The search covers 11 point defects in crystals that contain arsenic, with the aim of finding a change in volume per atom of 1.040 % (tolerance 0.070 %). Candidates were calculated one after another with MACE-MPA-0 in MACE 0.3.16. For each candidate, the distance to the site's neighbours is available from earlier calculations and is given in the following table.

| candidate | crystal structure | defect | mean distance to neighbours (Å) |
|---|---|---|---|
| Al5InAs6 | P-3m1 | 20% Pb | 3.2119 |
| Al3Ga3AsP5 | P3m1 | 5% Si | 2.3873 |
| AlIn3AsP3 | P3m1 | 16.7% Si | 2.5437 |
| GaAs | wurtzite | Sc-doped, cell of 48 atoms | 2.6209 |
| Al8As5P3 | Cm | Se-doped, cell of 32 atoms | 2.5512 |
| RbZn4As3 | P4/mmm | Sn-doped, cell of 32 atoms | 2.7311 |
| GaAlAs2 | R3m | Be-doped, cell of 32 atoms | 2.3248 |
| KNaMg2As2 | Pmm2 | 12.5% Ge, −1.5% biaxial strain in the (100) plane | 2.7361 |
| AlGa5As5P | P3m1 | 6.67% Te | 2.7064 |
| AlInAs2 | P-4m2 | Ge-doped, +3% biaxial strain in the (001) plane, cell of 32 atoms | 2.5811 |
| Al4SbAs2P | Pmm2 | S-doped, cell of 32 atoms | 2.4836 |

Within point defects in crystals that contain arsenic, earlier results link a larger distance to the site's neighbours to a larger change in volume per atom in most cases. The candidates were chosen on this basis. For S-doped Al4SbAs2P, the first candidate, the calculated change in volume per atom is -0.283 %. Too low. Moving to a larger distance to the site's neighbours, the next candidate is Sc-doped GaAs (2.6209 Å), which yields 1.028 %. This crystal meets the criterion, and the search stops here.